The question in this part is which of 13 crystals that contain tellurium has a volume per atom of 21.18 Å³, within 0.50 Å³, where the volume per atom is calculated for one candidate at a time with MACE-MPA-0+D3(BJ) in MACE. Since the mean atomic mass is already available for every candidate, it is given in the following table.

```
candidate     structure  mean atomic mass (u)
SiBiTe3           P-31m                123.97
Li2TeO3            Cmm2                 31.58
InBi4SbTe9           Cm                148.06
Mg3Cd3Te5Se          Cm                 93.93
BiSb3Te5S           R3m                124.43
Zn4TeS3           P-43m                 60.66
In4TeSe2S           R3m                 97.11
Mg2ZnHgTe2S2         Cm                 79.24
ZnCdTeSe           Pmm2                 96.09
Mo2TeSe3           P3m1                 92.74
In4Te3S3             Cm                 93.83
Ga4TeSe2S          P3m1                 74.56
Ga8Te2Se3S3        P3m1                 71.63
```

The choice of candidates was guided by earlier results for crystals that contain tellurium, which show that those with a higher mean atomic mass mostly have a larger volume per atom as well.

The first candidate is BiSb3Te5S, whose volume per atom comes out as 30.52 Å³. This is too high, so the next candidate should have a lower mean atomic mass: Ga4TeSe2S, with a mean atomic mass of 74.56 u, which gives 25.03 Å³. The last two results give a straight line that reaches the target at a mean atomic mass of roughly 39.59 u, and Li2TeO3, whose mean atomic mass of 31.58 u is nearest among those left, gives 13.55 Å³. A linear estimate from the last two results places the target near a mean atomic mass of 60.15 u. Among the candidates left, Zn4TeS3 is closest at 60.66 u, and its result is 21.68 Å³. That is within the tolerance, which identifies this crystal as the one being searched for.